The strain normal to the plane of NaH (rock salt) is to be brought to −0.4 %, within 0.1 %, by choosing the biaxial strain in the (001) plane. Calculations use SevenNet-0 in SevenNet. Only the settings -1, -0.5, +0.5 and +1 % are available for calculation.

Starting at +1 %, the result is −0.9 %.
The search has so far given a value that is too low. We used the fact that a crystal that is stretched in a plane usually gets thinner across it to choose the next setting. That setting is −0.5 %. The result is 0.5 %.
Drawing a straight line through the last two runs gives about +0.46 %. At +0.5 %, the nearest available setting, the result is −0.5 %.
This is within the tolerance. The search is complete.